**Searching crystals that contain aluminium for a chosen formation energy**

The question is which of 14 crystals that contain aluminium has a formation energy of -2.57 eV/atom, within 0.09 eV/atom. We calculate the formation energy with PBEsol in SIESTA 5.4.2, one candidate at a time.

Earlier calculations give us the mean nearest-neighbour distance for each candidate. They are collected here:

| candidate | structure | mean nearest-neighbour distance (Å) |
|---|---|---|
| LiZnAl | P4mm | 2.714 |
| AlIn5SbAs4P | Pm | 2.595 |
| TaNbAl2Se8 | C2/m | 2.523 |
| Al3InO6 | C2/m | 1.846 |
| Al2Cu5Ag | Amm2 | 2.566 |
| Li4AlGa3O8 | C2 | 1.852 |
| AlPd3 | Cu3Au type | 2.724 |
| AlGaInSb3 | Pmm2 | 2.706 |
| BaZrAl8 | C2/m | 2.700 |
| AlCu | NiAs type | 2.453 |
| Nb8Al2C3N3 | P-3m1 | 2.255 |
| AlP | WC type | 2.553 |
| Al2CuPt3 | P4/mmm | 2.610 |
| Al4CoNi2Ag | Pmmm | 2.497 |

Among crystals that contain aluminium, a larger mean nearest-neighbour distance has mostly gone with a higher formation energy in earlier results, so we can use the mean nearest-neighbour distance as a guide.

1. The first candidate is AlPd3, which gives -0.63 eV/atom.
2. The result is above the target, so we pick a crystal with a smaller mean nearest-neighbour distance, namely Al3InO6 at 1.846 Å, and get -2.59 eV/atom.

Since the result is within the tolerance of the target value, this is the crystal we wanted.